**Finding a chosen maximum zone-centre phonon frequency without LO shift among crystals of space group R3m**

The target is a maximum zone-centre phonon frequency without LO shift of 538 cm⁻¹, within 20 cm⁻¹. There are 13 crystals of space group R3m to choose from. Candidates are calculated one by one, using PBE in the unnamed code. Earlier calculations give the volume per atom of each candidate. The table lists them.

| candidate | volume per atom (Å³) |
|---|---|
| ZnAlInO4 | 11.6 |
| Cd5Te2S3 | 29.9 |
| EuCdTeS | 27.9 |
| TiZnTeC | 19.8 |
| Pb4TeSeS2 | 29.8 |
| Si4GeC5 | 10.8 |
| Si2Ge2Sn | 24.7 |
| GePb2C | 26.2 |
| MgZn4S5 | 20.7 |
| In2CO | 17.1 |
| CrAgSe2 | 21.4 |
| BaMgTi2O6 | 12.9 |
| Zn5Te2S3 | 23.8 |

For crystals of space group R3m, earlier results link two properties. When the volume per atom is larger, the maximum zone-centre phonon frequency without LO shift is mostly lower. The search follows this trend.

1. Si4GeC5 is calculated first. The result is 899 cm⁻¹.
2. Too high. The next candidate needs a larger volume per atom. That is MgZn4S5, at 20.7 Å³. Its result is 381 cm⁻¹.
3. The last two results define a straight line. That line meets the target at a volume per atom near 17.7 Å³. So In2CO is next, at 17.1 Å³. It yields 526 cm⁻¹.

The value lies within the tolerance. The crystal we wanted has been found.